### The pressure at which CdO (rock salt) reaches a desired change in volume per atom

This search asks which pressure gives CdO (rock salt) a change in volume per atom of −5.0 %, to within 0.2 %. Each step is a PBE calculation in GPAW 26.7.0. Only the settings 2, 4, 6 and 8 GPa are available for calculation.

The search opens at 8 GPa with a result of −5.4 %. No setting lies past the first one, and that first run gives a value that is too low. The search therefore turns to the remaining side and tries 6 GPa, which produces −4.2 %. The search ends without a match. Settings 6 GPa and 8 GPa sit next to each other and their results enclose the target of −5.0 %, but each falls outside the tolerance. The best available is 8 GPa, giving −5.4 %. Interpolating linearly between the two puts the target at roughly 7.3 GPa.